**Matching a required effective hole mass within crystals of space group P3m1**

Among 10 crystals of space group P3m1, one with an effective hole mass of 0.364 mₑ (tolerance 0.080 mₑ) is sought. The effective hole mass is calculated candidate by candidate using PBEsol in GPAW.

Earlier calculations give the following band gap for the candidates:

```
candidate   band gap (eV)
ZnCd7S8              1.09
Zn2HgTe3             0.28
LaScO3               3.53
Al4In2AsP5           1.30
ZnCd7Te8             0.65
ZnCd7Se8             0.53
Mg4TeSeS2            1.37
NaAgBr2              1.55
AlIn2As2P            0.49
Si3SnO8              3.26
```

The choice is guided by earlier results for crystals of space group P3m1: in these, the effective hole mass is mostly larger where the band gap is larger.

1. The search starts with Mg4TeSeS2, which gives 0.474 mₑ.
2. As the result is too high, the search moves to a smaller band gap, choosing Al4In2AsP5 (1.30 eV). This gives 0.330 mₑ.

This is the crystal that matches 0.364 mₑ, so the search finishes here.